## Choosing the biaxial strain in the (0001) plane for a target volume per atom in Cu2SeS (P3m1)

This section looks for the biaxial strain in the (0001) plane that brings the volume per atom of Cu2SeS (P3m1) to 17.407 Å³ within 0.040 Å³. Each run is an LDA calculation in VASP. Calculations are limited to this set: -1.5, -0.75, 0, +0.75 and +1.5 %.

The first run, at 0 %, gives 17.207 Å³. A value that is too low has to be corrected, and because stretching a crystal usually gives it more volume, the correction means going to +1.5 %. That run gives 17.593 Å³.

A straight line through the last two runs reaches the target at about +0.78 %. The nearest setting available is +0.75 %, which gives 17.399 Å³. This value is close enough to the target, and we stop after three runs.